Among 11 crystals that contain bismuth, one with a formation energy of −0.4064 eV/atom, within 0.0500 eV/atom, is sought. The formation energy is calculated for one candidate after another with SevenNet-l3i5+D3(BJ) in SevenNet.

Earlier calculations give the following values of the mean nearest-neighbour distance for the candidates.

```
candidate     structure  mean nearest-neighbour distance (Å)
ScBiO3              R3m                                 2.14
GaBiCS              R3m                                 2.18
Bi2Se3             R-3m                                 2.91
LaBiTe2O         P4/nmm                                 2.73
BiSbTeSe2          R-3m                                 2.91
Bi4Se5S              Pm                                 2.86
BiSb3Te4SeS          Cm                                 2.95
LiBiSCl2           Cmcm                                 2.53
BiSb3Te4Se2          Cm                                 2.98
Ag2Bi2TeSCl4       Amm2                                 2.71
ScBiO4              I-4                                 1.99
```

The choice is guided by earlier results for crystals that contain bismuth, in which those with a larger mean nearest-neighbour distance mostly have a higher formation energy.

1. As the first candidate, BiSbTeSe2 is calculated, and its formation energy comes out as −0.2664 eV/atom.
2. The value lies above the target. The next candidate, Bi4Se5S, has a smaller mean nearest-neighbour distance (2.86 Å) and yields −0.4113 eV/atom.

A value of −0.4113 eV/atom is obtained for Bi4Se5S, which meets the target. In total, two runs were made.